Which of 10 crystals that contain caesium has a mean nearest-neighbour distance of 2.72 Å within 0.04 Å? Candidates are calculated one after the other with vdW-DF-C09 in SIESTA 5.4.2. For all candidates the mean atomic mass is available in advance:

| candidate | structure | mean atomic mass (u) |
|---|---|---|
| Cs2MnTlF6 | Fm-3m | 64 |
| CsPbBr3 | cubic perovskite | 116 |
| Cs2ScAgCl6 | P4/mmm | 63 |
| Cs2MnTlH6 | Fm-3m | 53 |
| CsH | CsCl type | 67 |
| Cs3Sn2PbBr9 | P-3m1 | 104 |
| Cs3SnPb2Br9 | P-3m1 | 110 |
| CsLaSe2 | R-3m | 107 |
| CsPbCl3 | cubic perovskite | 89 |
| CsBiSe2 | R-3m | 125 |

For crystals that contain caesium, earlier results indicate that a higher mean atomic mass mostly goes with a larger mean nearest-neighbour distance. The next candidate is chosen on this basis. The search starts with Cs3Sn2PbBr9, which gives 3.11 Å. Above target. Next is CsPbCl3, with a lower mean atomic mass (89 u). Result: 3.04 Å. The result exceeds the target. The next candidate has a lower mean atomic mass: CsH (67 u), which gives 3.23 Å. The result for CsH moved away from the target, contrary to the rule of thumb, so the mean atomic mass is not the only factor. The search continues. Since the value is above the target, Cs2MnTlH6 is chosen next for its lower mean atomic mass of 53 u. It yields 2.10 Å. A linear estimate from the last two results gives a mean atomic mass of roughly 61 u. The closest remaining candidate is Cs2ScAgCl6 (63 u), with a result of 2.70 Å. This meets the target of 2.72 Å, so the search ends with this crystal after five runs.